For Hg5Te3Se2 (C2), a density of 7.57 g/cm³ is wanted, within 0.01 g/cm³. The biaxial strain in the (001) plane that gives it is found from SevenNet-0 calculations in SevenNet 0.13.0. The runs are limited to -3, -1.5, 0, +1.5 and +3 %.

First, 0 % is tried. It gives 7.42 g/cm³.

-3 % is chosen next. The reason is that the current value is too low and stretching a crystal usually lowers its density. The run at -3 % gives 7.57 g/cm³. This lies within the tolerance of the target. The search is finished after two runs.